**Screening of crystals of space group Cc for a target effective hole mass**

Among 15 crystals of space group Cc, a crystal with an effective hole mass of 0.7 mₑ, within 0.1 mₑ, was sought. The effective hole mass was calculated for one candidate at a time with PBE in VASP. The band gap of each candidate, taken from earlier calculations, is listed below.

```
candidate  band gap (eV)
Cd3TeSeS            0.54
Si2Ge3Sn            0.38
Al2GaP3             1.66
Zr2SiN4             2.02
Al3AsP2             1.54
SiGeSnTe6           0.35
Ge2CSO              1.53
AlGaInN3            1.57
Mg2SiGeO6           3.45
Al3As2P             1.50
Al4As3P             1.47
BaLiB3S6            2.80
AlP3O9              5.61
Au2BiSbS4           1.26
Ti2N2O              1.45
```

Among crystals of space group Cc, a larger band gap has mostly gone with a larger effective hole mass in earlier results, and the selection was made accordingly. First, Si2Ge3Sn was calculated. The result is 0.1 mₑ. Since the value falls short of the target, Au2BiSbS4 was taken next because of its larger band gap of 1.26 eV. The result is 0.7 mₑ. This crystal is the one sought, and the search ends after two runs.